# Matching a target band gap within a set of crystals of three elements

The question here is which of 11 crystals of three elements has a band gap of 1.24 eV to within 0.06 eV. We calculate the band gap candidate by candidate with PBEsol+D3, using GPAW. The crystal structures had been relaxed with PBE before these calculations. The mean atomic mass of each candidate is already available, as the following table shows.

| candidate | structure | mean atomic mass (u) |
|---|---|---|
| AlIn2N3 | I-4m2 | 50 |
| Si2As2O | Cmc2_1 | 44 |
| CaMg2Bi2 | P-3m1 | 101 |
| MgZn3Se4 | Pmm2 | 67 |
| B4Sb3P | Amm2 | 55 |
| MgZnO2 | Cmmm | 30 |
| MgSeO4 | Cmcm | 28 |
| LiSbO2 | Pmma | 40 |
| Ga2CdSe4 | I-4 | 81 |
| Ga4Sb3P | Amm2 | 84 |
| KBiO2 | R-3m | 70 |

Earlier results for crystals of three elements show that those with a higher mean atomic mass mostly have a smaller band gap, and we use this to guide the choice among them. The search starts with CaMg2Bi2, which gives 0.37 eV. The result falls short of the target, which points to a lower mean atomic mass. We therefore take KBiO2 (70 u) and obtain 0.82 eV. Drawing a straight line through the last two points, we expect the target at a mean atomic mass of roughly 41 u. LiSbO2, at 40 u, is the nearest of those remaining and gives 1.62 eV. From a linear estimate based on the last two results, the target corresponds to a mean atomic mass near 54 u. The closest remaining candidate is B4Sb3P (55 u), which yields 0.50 eV. Following a straight line through the previous two results, the target lies at a mean atomic mass of about 45 u. We therefore take Si2As2O, whose mean atomic mass of 44 u is closest among the rest, and obtain 1.25 eV. The result falls within the tolerance, so this is the crystal the search was after.